Search of crystals of four elements for a crystal of given formation energy

Question: which of 13 crystals of four elements reaches a formation energy of −0.90 eV/atom, within 0.10 eV/atom? I compute candidates one by one using WC in SIESTA. Earlier calculations supply the following mean nearest-neighbour distances for the candidates.

| candidate | structure | mean nearest-neighbour distance (Å) |
|---|---|---|
| AlGa3As3P | Cm | 2.4251 |
| ZnCdSn2Sb4 | I-4 | 2.7279 |
| Ba2TiSiO6 | Fm-3m | 2.0551 |
| Zr2HfPb3O9 | Pm | 2.1183 |
| Mg2GeSnO6 | C2/m | 2.0034 |
| La2NiSiTe6 | P4/mmm | 2.7679 |
| KFe2BiAs | I4mm | 2.6326 |
| ZrHfSi2O8 | I-4m2 | 1.7173 |
| Al2Ga3InN6 | Cm | 1.9332 |
| Sc2AlGaO6 | Cm | 1.9052 |
| KNaGeAs2 | Ima2 | 2.7649 |
| LiSbSeO | R3m | 2.5029 |
| CuAgPtSn | F-43m | 2.7582 |

For crystals of four elements, earlier results show mean nearest-neighbour distance and formation energy mostly rising together: a larger mean nearest-neighbour distance usually means a higher formation energy. I pick candidates accordingly.

1. I start with Sc2AlGaO6, which gives −3.09 eV/atom.
2. Too low. I pick LiSbSeO, with a larger mean nearest-neighbour distance of 2.5029 Å, and get −0.94 eV/atom.

This crystal meets the target, which ends the search after two runs.